### Target band gap in crystals of space group C2/c that contain oxygen

The aim is to find which of 11 crystals of space group C2/c that contain oxygen has a band gap of 1.369 eV, within 0.200 eV. The band gap is calculated for one candidate at a time with PBEsol in GPAW 26.7.0.

For each candidate, the mean atomic mass is available in advance:

| candidate | mean atomic mass (u) |
|---|---|
| Al2Si2O7 | 20.19 |
| In2O3 | 55.53 |
| Ge2SnO6 | 40.00 |
| Y2GeO5 | 41.30 |
| MgZnO2 | 30.42 |
| V3O5 | 29.10 |
| CaGe2O5 | 33.17 |
| ScInSi2O7 | 29.81 |
| NaVO3 | 24.39 |
| Al2SiO5 | 20.26 |
| CaSn2O5 | 44.69 |

The candidates are crystals of space group C2/c that contain oxygen. For such crystals of space group C2/c that contain oxygen, earlier results link a higher mean atomic mass with a smaller band gap in most cases. The choice relies on this link.

The search starts with Al2SiO5, which gives 5.785 eV. The result is too high, so the next candidate has a higher mean atomic mass: Y2GeO5, at 41.30 u. It gives 4.163 eV. To bring the value down, In2O3 is calculated next, with a higher mean atomic mass of 55.53 u. It yields 1.229 eV. With this result the target of 1.369 eV is met, and the search stops after three runs.